This part of the data set asks which of 14 crystals that contain oxygen has an effective electron mass of 0.346 mₑ, within 0.010 mₑ. The effective electron mass is calculated for one candidate at a time with WC in FLEUR MaX-R8.1. The calculations use structures that had first been relaxed with r2SCAN. For each candidate, the minimum direct gap is already known from previous calculations. These values are listed below.

| candidate | structure | minimum direct gap (eV) |
|---|---|---|
| Sr2HfSiO6 | Fm-3m | 4.267 |
| TiSnPb2O6 | P4/mmm | 2.282 |
| SnO2 | rutile | 0.930 |
| Sr2YSbO6 | Fm-3m | 3.715 |
| CaZnO2 | P-4m2 | 1.824 |
| Ba2ZrPbO6 | Fm-3m | 2.298 |
| LuYO3 | R-3c | 2.991 |
| CaZn2O3 | I-4m2 | 1.461 |
| LaLuO3 | P-6m2 | 2.102 |
| Sc2CdO4 | spinel | 2.743 |
| Mg2ZrTiO6 | P4/mmm | 1.014 |
| SnO2 | P4_2/nmc | 1.137 |
| LaYAl2O6 | P-3m1 | 3.679 |
| Mg2ZrSnO6 | Fm-3m | 0.982 |

Among crystals that contain oxygen, earlier results suggest that a larger minimum direct gap mostly goes with a larger effective electron mass. The search uses this to choose the next candidate. The first candidate is LaYAl2O6, and its effective electron mass comes out as 0.393 mₑ. Too high, so the next choice is Sc2CdO4, whose minimum direct gap is smaller (2.743 eV). The result is 0.352 mₑ. Sc2CdO4 gives 0.352 mₑ, which meets the target of 0.346 mₑ. In all, two runs were made.